### Finding the share of Sb replaced by P at which GaSb (zinc blende) reaches a target shear modulus

The task is to bring the shear modulus of GaSb (zinc blende) to 28 GPa, within 1 GPa, by changing the share of Sb replaced by P. Each run is a PBE calculation in VASP. Only a fixed set of settings can be used. These are 0, 25, 50, 75 and 100 %.

The first run, at 50 %, gives 36 GPa. The value is too high. We do not yet know the direction, so a second run is made at 0 %. The result is 29 GPa. The value matches 28 GPa within the tolerance, and no further run is needed.